# Search among crystals that contain germanium by band gap

Sought is the one among 8 crystals that contain germanium whose band gap equals 3.69 eV within 0.10 eV. Each candidate is calculated in turn with HSEsol using the unnamed code. Geometries come from an earlier relaxation with PBE.

Below, each candidate appears with its known mean atomic mass.

```json
[
  {"candidate": "TiGeO4", "structure": "Cmmm", "mean atomic mass (u)": 31},
  {"candidate": "SiGe5N8", "structure": "Pm", "mean atomic mass (u)": 36},
  {"candidate": "Zr2HfGeS8", "structure": "Pmm2", "mean atomic mass (u)": 58},
  {"candidate": "Si2GeSnO8", "structure": "Cmmm", "mean atomic mass (u)": 31},
  {"candidate": "SiGe3", "structure": "R-3m", "mean atomic mass (u)": 61},
  {"candidate": "SiGe2", "structure": "P-3m1", "mean atomic mass (u)": 58},
  {"candidate": "MgZnGe2O6", "structure": "R3", "mean atomic mass (u)": 33},
  {"candidate": "SiGeO4", "structure": "P-42_1m", "mean atomic mass (u)": 27}
]
```

For crystals that contain germanium, earlier results point to a trend: a higher mean atomic mass mostly comes with a smaller band gap. The choice of candidates follows it.

For SiGeO4, the first candidate, the result is 4.55 eV. The next candidate, SiGe5N8, has a higher mean atomic mass (36 u), as the last result was too high. It gives 3.68 eV. With this crystal found, the search is complete after two runs.